The aim is to find the pressure at which the mean nearest-neighbour distance of TiH2 (I4/mmm) reaches 1.8829 Å, within 0.0020 Å. This is determined by calculations with PBEsol in Quantum ESPRESSO. Runs are restricted to the settings 0, 3, 6, 9 and 12 GPa.

At 12 GPa, the first run yields 1.8528 Å. At this stage the result was too low. It is known that pressure usually brings the atoms closer together. Accordingly, the search moved to 6 GPa, where the calculated value was 1.8724 Å. The straight line through the two most recent points crosses the target at about 2.8 GPa. A run at 3 GPa, the nearest available setting, gives 1.8833 Å. As this is within the tolerance of the target value, no further runs were made. The search required three runs.